## NiRu (P4/mmm): the shear strain between [001] and [100] that gives a chosen maximum zone-centre phonon frequency without LO shift

This search looks for the shear strain between [001] and [100] that gives NiRu (P4/mmm) a maximum zone-centre phonon frequency without LO shift of 246.28 cm⁻¹, within 0.70 cm⁻¹. All runs use PBEsol in VASP 6.6.1. The choice is limited to 0, +1.5, +3 and +4.5 %. Runs at other settings are not possible.

At 0 %, the first calculation gives 243.97 cm⁻¹. Run one was at an extreme setting. The value was below the target. Only one direction is left to search. +1.5 % was tried next. Result: 246.02 cm⁻¹. The target was 246.28 cm⁻¹. This result is within the tolerance. No further runs are needed.